Search over biaxial strain in the (10-10) plane for a chosen mean nearest-neighbour distance in Zr3Al3C5 (P6_3/mmc)

Runs with r2SCAN in VASP are used to locate the biaxial strain in the (10-10) plane at which the mean nearest-neighbour distance of Zr3Al3C5 (P6_3/mmc) equals 2.1023 Å, within 0.0030 Å. Runs can be set up at -4.5, -3, -1.5 and 0 %. Intermediate settings are not possible.

At 0 % the first run gives 2.1429 Å. Value too high at this point. Because stretching a crystal usually moves its atoms apart, the correction points toward -1.5 %. Run at -1.5 %: 2.1230 Å. A linear estimate gives about -3.1 %. Run at -3 %, nearest possible: 2.1041 Å. The target was 2.1023 Å, and this result is within tolerance. Done.